### Setting biaxial strain in the (001) plane to reach a chosen in-plane stress in SiO2 (Ima2)

At which biaxial strain in the (001) plane does the in-plane stress of SiO2 (Ima2) reach -1.791 GPa, within 0.200 GPa? This is determined here through PBEsol calculations in GPAW. The admissible settings are limited to -1.6, -0.8, +0.8 and +1.6 %.

At +1.6 %, the initial calculation yields 1.953 GPa.
At this stage the result is too high. It is known that more stretching needs more tensile stress. The search therefore moves to +0.8 %, where the value is 0.949 GPa.
A straight line through the last two runs reaches the target at about -1.38 %. The nearest available setting, -1.6 %, gives -1.787 GPa.
The target is thereby reached within the tolerance, which ends the search after a total of three runs.